## A target bulk modulus sought within crystals that contain lead

From a set of 9 crystals that contain lead, a crystal with a bulk modulus of 88 GPa (tolerance 2 GPa) is sought. The calculations are carried out with SevenNet-l3i5 in SevenNet 0.13.0, for one candidate at a time. The mean nearest-neighbour distance of each candidate is known from earlier calculations and is listed below.

```json
[
  {"candidate": "La2SnPbO6 (R-3)", "mean nearest-neighbour distance (Å)": 2.20},
  {"candidate": "Mo3PbO8 (Immm)", "mean nearest-neighbour distance (Å)": 2.02},
  {"candidate": "SnPbTeO2 (I4mm)", "mean nearest-neighbour distance (Å)": 2.43},
  {"candidate": "Ge2SnPb (R3m)", "mean nearest-neighbour distance (Å)": 2.69},
  {"candidate": "Ge4Sn5Pb (R3m)", "mean nearest-neighbour distance (Å)": 2.69},
  {"candidate": "MgPbTeSe (R3m)", "mean nearest-neighbour distance (Å)": 2.95},
  {"candidate": "Al3GaPb2O8 (P1)", "mean nearest-neighbour distance (Å)": 1.86},
  {"candidate": "Pb3TeSeS (P3m1)", "mean nearest-neighbour distance (Å)": 3.10},
  {"candidate": "ScNbPb2O6 (Amm2)", "mean nearest-neighbour distance (Å)": 2.05}
]
```

The search is guided by earlier results for crystals that contain lead: in these, a larger mean nearest-neighbour distance is mostly accompanied by a lower bulk modulus.

The initial calculation, for ScNbPb2O6, returns 93 GPa.

That is too high, so the next candidate has a larger mean nearest-neighbour distance: La2SnPbO6, at 2.20 Å. It gives 89 GPa.

This crystal therefore meets the target of 88 GPa within the tolerance and is the one sought.